Which of 8 crystals of four elements has a longitudinal speed of sound of 7.65 km/s, within 0.10 km/s? The longitudinal speed of sound is calculated with MACE-MPA-0 in MACE, one candidate at a time.

Values of the mean nearest-neighbour distance for all candidates, known from earlier calculations, are given here.

```
candidate    structure  mean nearest-neighbour distance (Å)
V2SiSnO8          Imm2                                1.865
Mg2InCuSe4          P1                                2.520
Li8TiSnO8         Amm2                                1.934
Zr6AlGaCo          P-6                                2.763
AlGaSbAs           R3m                                2.535
TiTa2Si4Ge2         C2                                2.584
ZrHfNbN3          I4mm                                2.227
GaIn2AsP2         P3m1                                2.503
```

To choose among the candidates, we use what earlier results for crystals of four elements show: a larger mean nearest-neighbour distance mostly comes with a lower longitudinal speed of sound.

The first calculation, for ZrHfNbN3, gives a longitudinal speed of sound of 6.73 km/s.

Because this is too low, we try Li8TiSnO8, which has a smaller mean nearest-neighbour distance (1.934 Å), and obtain 6.74 km/s.

The result falls short, and the next choice is V2SiSnO8, whose mean nearest-neighbour distance of 1.865 Å is smaller. It yields 8.43 km/s.

No crystal was found. Taken together, the computed values and the search rule indicate that the wanted mean nearest-neighbour distance lies between 1.865 Å and 1.934 Å. None of the candidates not yet computed falls there. Of the crystals computed, V2SiSnO8 came closest, with 8.43 km/s.